My aim was to find a crystal among 13 crystals of space group R-3m with a mean nearest-neighbour distance of 2.82 Å, allowing a deviation of 0.06 Å. Each candidate was calculated separately with optB88-vdW in CP2K 2026.2.

The table below lists the mean atomic mass of each candidate, which was already known.

| candidate | mean atomic mass (u) |
|---|---|
| CdCN2 | 38.11 |
| SnPbSe2 | 120.96 |
| SrCN2 | 31.91 |
| ZrNCl | 46.89 |
| C | 12.01 |
| ZnAl | 46.18 |
| NaHgF2 | 65.39 |
| NaInO2 | 42.45 |
| NaInS2 | 50.48 |
| NaInSe2 | 73.94 |
| LiIn | 60.88 |
| CuScO2 | 35.12 |
| HfTiO4 | 48.39 |

Earlier results for crystals of space group R-3m show that those with a higher mean atomic mass mostly have a larger mean nearest-neighbour distance. I used this to guide my choice. The search started with SrCN2, whose mean nearest-neighbour distance turned out to be 1.59 Å. This was too low, so I chose a crystal with a higher mean atomic mass next: NaInSe2, whose mean atomic mass is 73.94 u. It gave 2.87 Å. I took this crystal as the answer, having made two runs.